**Which of the crystals of space group P3m1 that contain sulfur has the wanted minimum direct gap?**

Using mBJ in VASP, we calculate the minimum direct gap of 13 crystals of space group P3m1 that contain sulfur one at a time until one reaches 2.14 eV, within 0.09 eV. Before these calculations, we relax the crystal structures with PBEsol. The table lists the mean atomic mass of each candidate, which we already know.

| candidate | mean atomic mass (u) |
|---|---|
| Mg4TeSeS2 | 46.0 |
| Hg2SeS | 128.1 |
| Zn2CdS3 | 56.6 |
| Cd4HgS5 | 81.1 |
| HgPbSeS | 129.7 |
| CaZn2SeS2 | 52.3 |
| ZnHgSeS | 94.3 |
| Zn2BeSeS2 | 47.1 |
| MgZnCd2S4 | 55.3 |
| ZnCdSeS | 72.2 |
| MgZn2CdS4 | 49.5 |
| Zn3HgSeS3 | 71.5 |
| HgPbS2 | 118.0 |

Among crystals of space group P3m1 that contain sulfur, a higher mean atomic mass mostly goes with a smaller minimum direct gap, according to earlier results. This guides our next pick.

We start with Zn2CdS3, whose minimum direct gap comes out at 2.97 eV. The value is too high. Next comes Cd4HgS5, whose mean atomic mass of 81.1 u is higher, and it gives 1.58 eV. The last two results, on a straight line, place the target at a mean atomic mass near 71.2 u. Zn3HgSeS3 lies closest with 71.5 u and gives 2.12 eV. With this crystal the search is complete after three runs, since it is the one we are looking for.